For Si3Ge5Sn2 (C2), which share of Si replaced by Pb gives a lattice parameter a of 13.97 Å, within 0.05 Å? We answer this with calculations in MACE 0.3.16, using MACE-MPA-0. Runs are possible at 0, 33.3, 66.7 and 100 % and at no other settings.

We begin at 0 %, which gives 12.91 Å.
With the first run already at an end of the range and its value too low, there was just one direction left to go. Moving that way to 66.7 % gave 13.68 Å.
From the last two runs, a linear estimate places the target near 92 %. The run at 100 %, the nearest available, yields 13.97 Å.
The value lies inside the tolerance, so the search finishes with three runs.